**Identification of a crystal with a specified transverse speed of sound among crystals that contain iron**

Among 9 crystals that contain iron, a crystal with a transverse speed of sound of 2.594 km/s (tolerance 0.030 km/s) was sought. Each candidate was calculated in turn with EAM in LAMMPS 22 Jul 2025.

Values of mean nearest-neighbour distance for all candidates, taken from previous calculations, were as follows.

```
candidate     structure  mean nearest-neighbour distance (Å)
Fe2Co3Pt           Cmmm                                 2.43
Fe3Pd4Pt         P4/mmm                                 2.66
AlFeCo2         Heusler                                 2.51
FeCo2Ni            P2/m                                 2.50
Fe3Co3Ni4Pd2         Cm                                 2.53
Fe3CoPt3             Cm                                 2.51
Fe3Pt5               Pm                                 2.58
FeCo4            I4/mmm                                 2.51
FeNiPdPt           Pmmm                                 2.60
```

Among crystals that contain iron, earlier data showed mean nearest-neighbour distance and transverse speed of sound mostly moving in opposite directions: a larger mean nearest-neighbour distance usually meant a lower transverse speed of sound. Candidates were picked accordingly.

1. A first calculation for Fe3CoPt3 returned 1.508 km/s.
2. To bring the value up, a smaller mean nearest-neighbour distance was needed. Fe2Co3Pt, at 2.43 Å, was calculated and returned 2.579 km/s.

This crystal fulfilled the target, 2.594 km/s, and the search ended after two runs.